### Screening crystals that contain antimony for a target transverse speed of sound

The aim here is to find which of 12 crystals that contain antimony has a transverse speed of sound of 3.82 km/s within 0.05 km/s, calculating the transverse speed of sound with MACE-MPA-0 in MACE for one candidate at a time.

Known values of the mean atomic mass for all candidates are collected in the following table.

```
candidate       structure  mean atomic mass (u)
AlGa2InSb4             Cm                    96
AlGa2In2Sb3As2         Cm                    91
Sr2GaSbO6          P4/mmm                    46
Ga4BSb2As3            R3m                    76
Ni4Bi3Sb            P-3m1                   123
AlGa5SbAs5           P3m1                    73
TaSbO4               Cmmm                    61
Ga4In4Sb3As5         P3m1                    92
NiCuAg4Sb2           Pmm2                   100
Ga2InB2Sb5            R3m                    88
InB5Sb4P2            P3m1                    60
MgGeSbAs             Ama2                    73
```

Among crystals that contain antimony, a higher mean atomic mass has mostly gone along with a lower transverse speed of sound in earlier results, which served as a guide in this search. The first candidate is AlGa2InSb4, whose transverse speed of sound comes out as 2.15 km/s. To raise the value, the search moves to a lower mean atomic mass and takes Sr2GaSbO6 (46 u), which gives 3.80 km/s. This is the crystal the search was looking for, so no further candidates were examined.